Screening of crystals that contain aluminium for a given minimum optical phonon frequency

Which of 11 crystals that contain aluminium has a minimum optical phonon frequency of 101.6 cm⁻¹, within 4.0 cm⁻¹? Candidates are run in turn with PET-MAD-S 1.6 in UPET. Starting point: bulk modulus per candidate, from earlier calculations.

```
candidate    structure  bulk modulus (GPa)
AlB4As2P3          R3m              121.91
Al4CuRh           I422              112.38
TiTaAl6           Cmmm              111.59
Zn2AlCuS4        I-42m               76.44
Al3Pd4Sn            R3              138.81
AlBSbP            P3m1               86.37
AlIn3Sb3As        Pmmm               55.98
Al3Ga3As2N4       P3m1              128.35
Al2CuAg           Pmm2               98.61
TaAlC2            R-3m              252.33
Al6GaAs7           R3m               67.79
```

For crystals that contain aluminium, earlier results link a higher bulk modulus to a mostly higher minimum optical phonon frequency. The next candidate is chosen on that basis.

The first candidate is Zn2AlCuS4. Its minimum optical phonon frequency comes out as 80.7 cm⁻¹. Below target. The next candidate, Al2CuAg, has a higher bulk modulus of 98.61 GPa and returns 82.7 cm⁻¹. The result is too low. Al3Ga3As2N4, with a higher bulk modulus (128.35 GPa), follows and gives 49.7 cm⁻¹. Contrary to the guiding rule, Al3Ga3As2N4 is further from the target. Other factors besides bulk modulus are involved, and the search goes on. Since the result is below target, Al3Pd4Sn is chosen for its higher bulk modulus of 138.81 GPa. It gives 100.7 cm⁻¹. This is the crystal that was looked for, and the search ends.